Problem: find the biaxial strain in the (010) plane at which the band gap of Hg6Si2O7 (C2/m) reaches 2.32 eV within 0.03 eV. The band gap is calculated with HSE06@PBE in GPAW 26.7.0. Crystal structures were relaxed beforehand with PBEsol. Runs can be performed at -2, -1, 0, +1 and +2 %, and at no other setting.

A first calculation at 0 % returns 2.08 eV. Since the result lies below the target and one run fixes no direction, a further run is made at −2 %. It yields 2.32 eV. With this result the target of 2.32 eV is reached within the tolerance, and the search stops.